We want the strain along [11-20] under uniaxial stress that brings the density of TaPbSe2 (P-6m2) to 9.30 g/cm³, with a tolerance of 0.01 g/cm³. To find it, we run calculations with SevenNet-l3i5 in SevenNet at several settings. For this exercise, a calculation can be done at -3, -2, -1 and 0 %, but not in between or beyond these values.

At 0 %, the first calculation gives 9.13 g/cm³. The current value is too low, and stretching a crystal usually lowers its density. Both together point to -2 % as the next setting. Running it gives 9.30 g/cm³. We are within the tolerance now, and the search stops.